# A search of crystals of two elements for a given Debye temperature

Among 8 crystals of two elements, one with a Debye temperature of 233.18 K, within 10.00 K, is sought. Calculations use PBEsol in VASP, one candidate per run. Each candidate's mean atomic mass is known in advance:

| candidate | mean atomic mass (u) |
|---|---|
| LuIn3 (Cu3Au type) | 129.86 |
| Ag2Pt3 (C2/m) | 160.20 |
| VPd2 (Immm) | 87.93 |
| VNi3 (I4/mmm) | 56.76 |
| Mg3Sb (Cu3Au type) | 48.67 |
| AlCo (P2_13) | 42.96 |
| NiP2 (Pa-3) | 40.21 |
| GdZn (CsCl type) | 111.31 |

For crystals of two elements, earlier results link a higher mean atomic mass to a lower Debye temperature in most cases. This trend guides which candidate comes next.

The first candidate is AlCo, with a Debye temperature of 567.13 K. The result is above target. Next is LuIn3, with a higher mean atomic mass of 129.86 u, giving 203.90 K. A straight-line estimate gives a mean atomic mass of about 122.85 u. Of the remaining candidates, GdZn at 111.31 u is nearest. Result: 217.55 K. The last two results, joined by a straight line, point to a mean atomic mass of about 90.07 u. Next is VPd2 (87.93 u): 409.69 K. The results and the guiding rule place the required mean atomic mass between 87.93 u and 111.31 u, for a target of 233.18 K. No remaining candidate has a mean atomic mass in that range, so the search ends here. The nearest value obtained was 217.55 K, for GdZn.